This section determines the biaxial strain in the (001) plane at which HfSn3O8 (C222) attains a volume per atom of 13.66 Å³, with a tolerance of 0.01 Å³. All runs use PBEsol in VASP. Calculations can be run only at the settings -2.25, -1.5, -0.75 and 0 %.

We begin at 0 %. The result is 13.83 Å³. The value so far is too high. It is known that stretching a crystal usually gives it more volume. The next setting is therefore −1.5 %, on the side this points to. It gives 13.66 Å³. The result falls within the tolerance around the target. The search is complete after two runs.